**Searching crystals with the Heusler structure for a target density**

Which of 9 crystals with the Heusler structure has a density of 13.549 g/cm³, within 0.200 g/cm³? Each candidate is calculated in turn. The calculations use r2SCAN+SOC in the unnamed plane-wave code.

Known values of the mean atomic mass for the candidates are these.

| candidate | mean atomic mass (u) |
|---|---|
| TiZnIr2 | 124.4 |
| Ta2CdMo | 142.6 |
| TiZnRh2 | 79.8 |
| TiTaCu2 | 89.0 |
| InRu2W | 125.2 |
| Ta2HgMo | 164.6 |
| AlRu2W | 103.2 |
| PtRu2W | 145.3 |
| TiRu2Si | 69.5 |

Earlier results cover crystals with the Heusler structure. In them, a higher density usually accompanies a higher mean atomic mass. That trend guides which candidate comes next.

A first calculation for Ta2HgMo gives 15.432 g/cm³. That is too high. The next candidate has a lower mean atomic mass. It is Ta2CdMo, with a mean atomic mass of 142.6 u. It gives 13.394 g/cm³. This is the crystal sought. The search is complete.